The task is to find the share of Ge replaced by C at which Si5Ge6Sn (Cm) has a lattice parameter c of 11.16 Å, to within 0.07 Å. Each run uses PBEsol in GPAW. Runs can only be done at 0, 16.7, 50, 83.3 and 100 %. Nothing in between is available.

The first run, at 0 %, gives 11.30 Å. With the first run at an extreme setting giving too high a value, there was only one way to go, and 16.7 % was run next, giving 10.93 Å. Neither 0 % nor 16.7 %, adjacent among the available settings, gives a result within the tolerance, although their results enclose 11.16 Å. The closer of the two is 0 % with 11.30 Å. A linear estimate places the crossing at about 6 %.